**A survey of films that contain zinc in search of a wanted ionisation energy**

Which of 11 films that contain zinc has an ionisation energy of 7.47 eV, within 0.09 eV? We answer this by calculating candidates one by one with HSE06@PBE in GPAW. The geometries used here come from an earlier relaxation with PBE.

Earlier calculations give the band gap for every candidate, as listed in the following table.

| candidate | crystal structure | film | band gap (eV) |
|---|---|---|---|
| Zn2TeSe(110) | – | 9 Å, Se at the surface | 2.072 |
| Ba3ZnP2S(110) | P4/mmm | 9.9 Å | 1.157 |
| ZnCdTeSe(11-20) | R3m | 8.8 Å | 2.167 |
| Ca4ZnO5(110) | I4/m | 21.1 Å | 3.693 |
| Mg3Zn2Sn3O8(100) | – | 8 Å, Sn at the surface | 2.075 |
| ZnCdO2(11-20) | P3m1 | 5.2 Å | 2.469 |
| ZnSe(110) | zinc blende | 6.1 Å | 2.867 |
| ZnHgS2(11-20) | R3m | 6.0 Å | 2.437 |
| Mg2Zn3SnSe3S3(10-10) | P31m | 18.1 Å | 1.931 |
| CaZn2As2(10-11) | P-3m1 | 12.9 Å | 1.463 |
| ZnO(110) | zinc blende | 6.5 Å | 2.949 |

Earlier results for films that contain zinc show that those with a larger band gap mostly have a higher ionisation energy. This guides the choice of the next candidate.

Starting with Mg2Zn3SnSe3S3(10-10), we obtain 5.20 eV.

The value lies below the target, so the next candidate should have a larger band gap. We choose ZnO(110) (2.949 eV) and obtain 7.53 eV.

This is the crystal that was sought, so the search ends here.